The question is which share of S replaced by Se gives Li2S (antifluorite) a lattice parameter a of 6.02 Å, within 0.02 Å. It was answered by calculations with MACE-MPA-0 in MACE 0.3.16. Calculations are available only at the following settings: 0, 25, 50, 75 and 100 %.

A first calculation at 25 % yields 5.81 Å. The result lies below the target. To learn which way to move, a second run was made at 0 %, and it gives 5.73 Å. From the last two runs, a linear estimate places the target at about 91 %. At 100 %, the closest available setting, the result is 6.05 Å. Since the runs at 25 % and 100 % bracket the target, we tried 75 %, which lies between them, and obtained 5.97 Å. No setting reaches the target within the tolerance. The target of 6.02 Å lies between the results for 75 % and 100 %, which are neighbours, but neither is close enough. The nearer one is 100 %, with 6.05 Å. A straight line between the two results would hit the target at about 91 %.